# Identifying a crystal with a specified longitudinal speed of sound among crystals of space group Pm

We looked for a longitudinal speed of sound of 8.15 km/s, within 0.20 km/s, among 13 crystals of space group Pm. One candidate at a time was calculated with MACE-MPA-0 in MACE.

The following table reports, for each candidate, the volume per atom obtained in earlier calculations.

```json
[
  {"candidate": "Zn6TeSe3S2", "volume per atom (Å³)": 23.40},
  {"candidate": "CoNi2Cu3Sn2", "volume per atom (Å³)": 13.47},
  {"candidate": "SiGe5Sb8", "volume per atom (Å³)": 32.13},
  {"candidate": "Ti4Ni3PtSi4", "volume per atom (Å³)": 13.73},
  {"candidate": "Sc4GaInN6", "volume per atom (Å³)": 11.41},
  {"candidate": "HfSiGeN4", "volume per atom (Å³)": 13.25},
  {"candidate": "Y3Sc4InN8", "volume per atom (Å³)": 12.94},
  {"candidate": "Al2Co3Ni2Cu3", "volume per atom (Å³)": 11.90},
  {"candidate": "Ni4SiSn3", "volume per atom (Å³)": 15.74},
  {"candidate": "MgZnCdHgSe4", "volume per atom (Å³)": 27.88},
  {"candidate": "Ga3In5Sb4P4", "volume per atom (Å³)": 28.82},
  {"candidate": "NbVCN", "volume per atom (Å³)": 10.28},
  {"candidate": "Ce2LuYO6", "volume per atom (Å³)": 14.41}
]
```

The search is guided by a trend seen in earlier results for crystals of space group Pm. In these, a larger volume per atom is mostly accompanied by a lower longitudinal speed of sound.

For the first candidate, CoNi2Cu3Sn2, the longitudinal speed of sound came out as 4.59 km/s.

With the result below the target, we turned to NbVCN, whose volume per atom of 10.28 Å³ is smaller. It yielded 8.18 km/s.

It is therefore the crystal that was looked for. The search required two runs.